Searching crystals that contain platinum for a target maximum zone-centre phonon frequency without LO shift

Here 11 crystals that contain platinum are searched for a maximum zone-centre phonon frequency without LO shift of 265.25 cm⁻¹, within 4.00 cm⁻¹, with one candidate at a time calculated by EAM in LAMMPS.

Listed below is the mean nearest-neighbour distance of each candidate, taken from earlier calculations.

| candidate | mean nearest-neighbour distance (Å) |
|---|---|
| PdPt5 (P-6m2) | 2.7359 |
| CoCu2Pt2 (R3m) | 2.5736 |
| Co2PdPt (Pmmm) | 2.6141 |
| Ag3Pt (Pmmm) | 2.7921 |
| Co3Ni3Pt2 (P4mm) | 2.5364 |
| Co9PdPt2 (P4/mmm) | 2.5575 |
| Fe3Ni2Pt (Cmmm) | 2.5023 |
| Fe2PdPt5 (I4/mmm) | 2.6949 |
| Al2CuPt2 (P3m1) | 2.4958 |
| Fe2Ni2Pd3Pt (Amm2) | 2.6034 |
| NiCu7Ag2Pt2 (Pmmm) | 2.5785 |

Earlier results for crystals that contain platinum show that those with a larger mean nearest-neighbour distance mostly have a lower maximum zone-centre phonon frequency without LO shift, which guides the choice among these candidates. Calculated first, PdPt5 gives 170.08 cm⁻¹. Since the result is too low, the next candidate has a smaller mean nearest-neighbour distance. This is Co3Ni3Pt2, at 2.5364 Å, and it gives 282.64 cm⁻¹. By a linear estimate from the last two results, the target corresponds to a mean nearest-neighbour distance of about 2.5672 Å. The closest remaining candidate, CoCu2Pt2 at 2.5736 Å, gives 267.19 cm⁻¹. Since this is within the tolerance of the target value, this crystal is the one that was looked for, found after three runs.